**Strain along [010] under uniaxial stress and the mean nearest-neighbour distance of Zr2V3W4Mo (Cmm2)**

This section determines the strain along [010] under uniaxial stress at which the mean nearest-neighbour distance of Zr2V3W4Mo (Cmm2) reaches 2.607 Å, within 0.001 Å, using PBEsol calculations in VASP. Runs can be carried out at 0, +1, +2 and +3 %, and at no other setting.

A first calculation at +1 % yields 2.603 Å. To learn which way to move from a value below the target, a second calculation is carried out at +3 %. It gives 2.596 Å. A straight line through the last two runs reaches the target at about -0.1 %. The nearest available setting is 0 %, which gives 2.607 Å. The target of 2.607 Å is thereby met within the tolerance, and the search ends after three runs.

The table below collects the runs described above in chronological order.

```
strain (%)  mean nearest-neighbour distance (Å)
1                                         2.603
3                                         2.596
0                                         2.607
```